Which of 12 crystals of space group P3m1 reaches a bulk modulus of 66.4 GPa? A deviation of up to 6.0 GPa is accepted. The candidates are calculated one after the other, using PET-OMat-S in UPET.

The following table gives the volume per atom of the candidates. These values come from earlier calculations.

| candidate | volume per atom (Å³) |
|---|---|
| MnCrSbP | 16.440 |
| Al2Co5Cu | 11.758 |
| Ti2WSiC4 | 12.538 |
| BeHgS2 | 20.020 |
| Si3Ge | 21.147 |
| Al4As3P | 22.838 |
| Zn3Cd2CuO6 | 13.720 |
| Mg2HgTe3 | 35.305 |
| ZnCd3Te2Se2 | 31.379 |
| ZnGeN2 | 11.959 |
| CoNi3Cu8Ag4 | 13.157 |
| Ti4WCN4 | 10.086 |

Earlier results cover crystals of space group P3m1. Within this group, the bulk modulus is mostly lower when the volume per atom is larger. This trend guides the next choice.

Run 1: CoNi3Cu8Ag4. Result: 133.8 GPa. Too high. The next pick is Si3Ge, whose volume per atom is larger, at 21.147 Å³. It gives 77.1 GPa. The last two results define a straight line. It reaches the target near a volume per atom of 22.655 Å³. Al4As3P is the nearest candidate left, at 22.838 Å³. It gives 68.7 GPa. This is the crystal looked for. The search concludes.